### Searching gold-doped crystals for a given change in volume per atom

Among 12 gold-doped crystals, I searched for a change in volume per atom of 3.650 % within 0.200 %, running r2SCAN in VASP 6.6.1 for one candidate at a time.

Each candidate already has a calculated distance to the site's neighbours from earlier work. These are the values:

| candidate | crystal structure | defect | mean distance to neighbours (Å) |
|---|---|---|---|
| SrCd2AsP | P4mm | Au-doped, cell of 30 atoms | 3.078 |
| Ag2F | CdI2 type | Au-doped, cell of 27 atoms | 2.726 |
| Cd6Se5S | R3 | Au-doped, cell of 24 atoms | 2.582 |
| Hf3N4 | I-43d | Au-doped, cell of 28 atoms | 2.425 |
| CoNiSi4 | P4/mmm | Au-doped, cell of 24 atoms | 2.484 |
| Al2CuO4 | spinel | Au-doped, cell of 28 atoms | 2.102 |
| AlPtMo6 | Pm-3 | Au-doped, cell of 32 atoms | 2.809 |
| Li2InNi | F-43m | Au-doped, cell of 32 atoms | 2.648 |
| TiPtSi | half-Heusler | Au-doped, cell of 24 atoms | 2.588 |
| Ag | hcp | Au-doped, cell of 36 atoms | 2.911 |
| V3Pd | Pm-3n | Au-doped, cell of 32 atoms | 2.701 |
| Al2PtRu | Heusler | Au-doped, cell of 32 atoms | 2.643 |

In gold-doped crystals, the distance to the site's neighbours and change in volume per atom have mostly moved in opposite directions in earlier results: a larger distance to the site's neighbours, a smaller change in volume per atom. That is used to pick the next candidate.

The first run, for Au-doped Li2InNi, gives 0.034 %. Since the value is too low, a smaller distance to the site's neighbours is needed. Au-doped Al2CuO4, with 2.102 Å, gives 3.584 %. That is close enough to 3.650 % to be within the tolerance, so this crystal is the one sought.